Dependence of the lattice parameter a of AlNi3 (Fm-3m) on pressure

For AlNi3 (Fm-3m), the pressure was sought at which the lattice parameter a equalled 5.5524 Å to within 0.0050 Å. The lattice parameter a was calculated with MACE-MPA-0 using MACE. Only the settings 0, 3, 6 and 12 GPa were accessible to the calculations.

A first calculation was carried out at 0 GPa and gave 5.6603 Å.
The current value was too high, and because pressure usually shortens the lattice parameters, the search turned to the side this implied. At 6 GPa the result was 5.6014 Å.
Drawing a straight line through the two most recent results gave an estimate of about 11.0 GPa. At 12 GPa, the nearest setting available, the value was 5.5512 Å.
As this was within the tolerance, the search stopped at that point.